This search targets a density of 7.21 g/cm³, within 0.02 g/cm³, for KTaO3 (cubic perovskite). The variable is the biaxial strain in the (001) plane, and r2SCAN calculations in VASP supply each value. Only the settings -2, -1, 0, +1 and +2 % enter the calculations, so the answer must come from among them.

The search starts at 0 %, where the result is 6.98 g/cm³.

The search now has a value that is too low. Because stretching a crystal usually lowers its density, it turns to −1 %, and this run produces 7.09 g/cm³.

The two most recent runs define a straight line that meets the target at about −2.1 %. The run at −2 %, the nearest available setting, gives 7.21 g/cm³.

With this result inside the tolerance, the search concludes.